Which of 11 crystals of space group I4/mmm has a density of 2.6 g/cm³, within 0.2 g/cm³? We calculate the density one candidate at a time with PBE+D3 in CP2K 2026.2.

The table lists the mean atomic mass of each candidate, which is already known.

| candidate | mean atomic mass (u) |
|---|---|
| Ag2Se | 98.24 |
| Bi2SeO2 | 105.79 |
| BaAu2Se2 | 137.84 |
| BaCu2Se2 | 84.47 |
| Sn | 118.71 |
| BaAg2Se2 | 102.20 |
| In | 114.82 |
| Bi2TeO2 | 115.51 |
| Cs2NaBiI6 | 125.92 |
| Ca5S4O | 34.46 |
| La2CuO4 | 57.91 |

Earlier results for crystals of space group I4/mmm show that those with a higher mean atomic mass mostly have a higher density. We use this to guide the choice.

Our first calculation, for BaAu2Se2, yields 9.5 g/cm³. Since the value is too high, we try Ca5S4O, which has a lower mean atomic mass (34.46 u). It gives 2.7 g/cm³. That makes this crystal the one we want, and we stop here.